At which biaxial strain in the (10-10) plane does Al2PN (P3m1) reach a maximum zone-centre phonon frequency without LO shift of 645.53 cm⁻¹, within 2.00 cm⁻¹? Runs with PBE in VASP answer this. Runs are possible only at -2.25, -1.5, -0.75 and 0 %.

The starting run, at 0 %, yields 627.90 cm⁻¹. Starting at an end of the range gave a value that was too low. That leaves settings on one side only. The next run uses -1.5 % and gives 651.39 cm⁻¹.

-1.5 % and 0 % bracket the target. Run at -0.75 % gives 640.33 cm⁻¹. -1.5 % and -0.75 % are adjacent settings whose results enclose 645.53 cm⁻¹. Neither is within tolerance, so the search stops without a match. -0.75 % is nearer, at 640.33 cm⁻¹. By linear interpolation the target would be reached at about -1.10 %.